The goal is a minimum direct gap of 1.54 eV for AsS (C2/c), within 0.02 eV. We vary the pressure and calculate each setting with r2SCAN in VASP. All structures come from a prior relaxation with rev-vdW-DF2. Only 0, 1.5, 3 and 4.5 GPa are available as settings for the runs.

Starting at 4.5 GPa, we obtain 1.30 eV. We begin at the edge of the range and get a value that is too low. This leaves one direction open, so we continue with 1.5 GPa and obtain 1.54 eV. That is close enough to the target of 1.54 eV, and the search ends.